The task is to find the thickness of a film with (001) faces at which CoSi (P2_13) has a work function of 4.604 eV. A result within 0.004 eV counts. We use PBEsol in Quantum ESPRESSO 7.5. A note on structures. These were relaxed with PBE before the calculations here. The answer must come from the settings we can actually run. Those are 4.4, 6.6, 8.9 and 11.1 Å, and only those.

First try: 6.6 Å. This gives 4.651 eV.

The value is above the target. With a single point we cannot yet see the direction. We try 11.1 Å. The result is 4.606 eV.

That is within the tolerance, so the search ends.